### Searching crystals with the rock-salt structure for a target transverse speed of sound

Among 11 crystals with the rock-salt structure, we want one whose transverse speed of sound comes to 6.04 km/s, within 0.20 km/s. Calculations run one candidate at a time with PW91 in SIESTA 5.4.2.

We already have the mean atomic mass for all candidates, as listed below.

\begin{tabular}{lr}
\hline
candidate & mean atomic mass (u) \\
\hline
LaN & 76 \\
HfN & 96 \\
TiN & 31 \\
MgO & 20 \\
LaP & 85 \\
ZrN & 53 \\
PbSe & 143 \\
MgTe & 76 \\
SnO & 67 \\
CdO & 64 \\
CsF & 76 \\
\hline
\end{tabular}

In earlier results for crystals with the rock-salt structure, the ones whose mean atomic mass is higher mostly have a transverse speed of sound that is lower, so the mean atomic mass is a useful guide here.

First up is MgTe, with a transverse speed of sound of 2.57 km/s. Below the target. MgO has a lower mean atomic mass, 20 u, and gives 5.91 km/s. That matches the target of 6.04 km/s, and the search ends after two runs.